## Finding the biaxial strain in the (11-20) plane that gives LaCu2 (P6/mmm) a chosen mean nearest-neighbour distance

For LaCu2 (P6/mmm), what biaxial strain in the (11-20) plane gives a mean nearest-neighbour distance of 2.713 Å within 0.001 Å? Calculations with PET-OMat-S, done in UPET, will tell us. Only a fixed set of settings is available for the runs, namely -1.5, -1, -0.5 and 0 %.

Our first calculation is at 0 %. The result is 2.722 Å. The result so far is too high. Since stretching a crystal usually moves its atoms apart, the next setting should lie on the side that corrects this, so we ran -1 %, which gave 2.703 Å. A straight line through the last two runs reaches the target at about -0.47 %. The nearest available setting is -0.5 %, which gives 2.713 Å. That is close enough to the target of 2.713 Å, and no further runs were needed. In total the search took three runs.

The next table gathers the runs from this section in the sequence in which they were done.

| strain (%) | mean nearest-neighbour distance (Å) |
|---|---|
| 0 | 2.722 |
| -1 | 2.703 |
| -0.5 | 2.713 |